We want the biaxial strain in the (001) plane at which Na2S (antifluorite) has a Poisson's ratio of 0.2483, with a tolerance of 0.0020. Each run is a PBEsol calculation in Quantum ESPRESSO. For this question, the set of allowed settings is fixed: -2, -1, 0, +1 and +2 %.

We start at +1 %. The result is 0.2350. The result is too low, and one point does not give a direction. A second run at +2 % gives 0.2258. A straight line through the last two runs reaches the target at about −0.4 %. The nearest available setting is 0 %, and it gives 0.2448. Continuing in the same direction, we run at −1 %. The result is 0.2530. No available setting meets the tolerance. The settings −1 % and 0 % are neighbours, and the target of 0.2483 falls between their results. Of these, 0 % comes closest, with 0.2448. Linear interpolation between them places the target at about −0.4 %.